Among 9 crystals of space group Pnma, we look for one with a density within 0.10 g/cm³ of 6.46 g/cm³. Calculations with r2SCAN in VASP are run for one candidate at a time.

Below, each candidate is listed with its mean atomic mass, which is known beforehand.

```
candidate  mean atomic mass (u)
AlPO4                        20
InPO4                        35
Na2S                         26
Cs2ZnBr4                     93
TiPtSi                       90
LiZnF3                       26
TiNiSi                       45
ZrAs2                        80
GaPO4                        27
```

For crystals of space group Pnma, earlier results show that mean atomic mass and density mostly rise together: a higher mean atomic mass usually means a higher density. The choice follows from this.

First, AlPO4 is calculated. The result is 3.43 g/cm³. This is too low, so the next candidate should have a higher mean atomic mass: ZrAs2, with 80 u. It gives 6.94 g/cm³. This is too high, so the next candidate should have a lower mean atomic mass: TiNiSi, with 45 u. It gives 5.74 g/cm³. The search therefore ends without a match. Taken together, the results so far and the rule that guided the search place the mean atomic mass of the wanted crystal between 45 u and 80 u, yet none of the untried candidates falls in that range. The nearest value came from ZrAs2, at 6.94 g/cm³. This conclusion rests on three runs.